**Locating the biaxial strain in the (001) plane that yields a desired mean nearest-neighbour distance for AlWO4 (Cmmm)**

For AlWO4 (Cmmm), we vary the biaxial strain in the (001) plane until the mean nearest-neighbour distance matches 1.9057 Å to within 0.0010 Å, calculated with r2SCAN in the unnamed code. Only the settings -0.75, 0, +0.75 and +1.5 % are admissible for the calculations.

At 0 %, the initial calculation yields 1.8962 Å. The value obtained so far is too low. It is known that stretching a crystal usually moves its atoms apart, so the search moves to +0.75 % and obtains 1.9055 Å. The search is complete after two runs, since this value matches the target within the tolerance.